# Finding the biaxial strain in the (001) plane at which HfSnS4 (Cmmm) attains a chosen volume per atom

This section concerns the biaxial strain in the (001) plane needed for the volume per atom of HfSnS4 (Cmmm) to reach 23.40 Å³, within a tolerance of 0.04 Å³. I ran MACE-MPA-0 calculations in MACE at successive settings. Calculations can be carried out only at the following settings: -1.5, -0.75, 0, +0.75 and +1.5 %.

The first run, at 0 %, gave 22.98 Å³. It is known that stretching a crystal usually gives it more volume. As my value so far was too low, I moved to +1.5 %, where the calculation gave 23.41 Å³. This lies within the tolerance around the target of 23.40 Å³, so I ended the search after two runs. Between the computed settings, 23.40 Å³ would be reached exactly at approximately +1.465 %.